**Adjusting the lattice parameter a of SnSe (rock salt) by varying the share of Sn replaced by Ge**

The aim of this experiment is to find the share of Sn replaced by Ge at which SnSe (rock salt) has a lattice parameter a of 5.71 Å, with a tolerance of 0.02 Å. The runs use r2SCAN+rVV10 in VASP 6.6.1. The possible settings for a run are limited to 0, 25, 50, 75 and 100 %, so the answer has to be found among these values.

Run 1 is made at 50 %. It gives 5.80 Å. This is too high. One run does not show which way to move, so a second run is made at 0 %. It gives 5.98 Å. The last two runs, joined by a straight line, point to roughly 75 %. The closest setting that can be used is 75 %, and it yields 5.70 Å. The result lies close enough to the target of 5.71 Å, and the search stops after three runs.

Each run mentioned above appears once in the table below, in the order of execution.

| share replaced (%) | a (Å) |
|---|---|
| 50 | 5.80 |
| 0 | 5.98 |
| 75 | 5.70 |